We determine, through calculations with r2SCAN in VASP, the biaxial strain in the (010) plane at which the mean nearest-neighbour distance of In5As3P2 (Imm2) equals 2.5982 Å within 0.0010 Å. Only the settings -0.75, 0, +0.75 and +1.5 % were available for the calculations, and any answer must be drawn from them.

A first calculation at 0 % gives 2.5909 Å. The value so far was too low. Because stretching a crystal usually moves its atoms apart, the next run used +0.75 %, which gave 2.5976 Å. This lies within the tolerance, so the search ends here.